This section determines, by calculation with GFN1-xTB in tblite, the pressure that gives Ge5Sn (P3m1) a mean nearest-neighbour distance of 2.4776 Å to within 0.0030 Å. At settings other than 0, 1.5, 3 and 6 GPa, no runs could be done.

The search begins at 6 GPa, where the result is 2.4479 Å.

The current result is too low, and pressure usually brings the atoms closer together. This fixes the side on which the next setting is chosen. At 3 GPa the calculation gives 2.4723 Å.

The direction was correct, the step too small. Continuing to 0 GPa gives 2.5018 Å.

The target falls between the values obtained at 0 GPa and at 3 GPa. At 1.5 GPa, an intermediate setting, the result is 2.4863 Å.

Of the two neighbouring settings 1.5 GPa and 3 GPa, whose results bracket the target of 2.4776 Å, neither lies within the tolerance. The best available value is 2.4723 Å, obtained at 3 GPa. A linear interpolation places the target at about 2.4 GPa.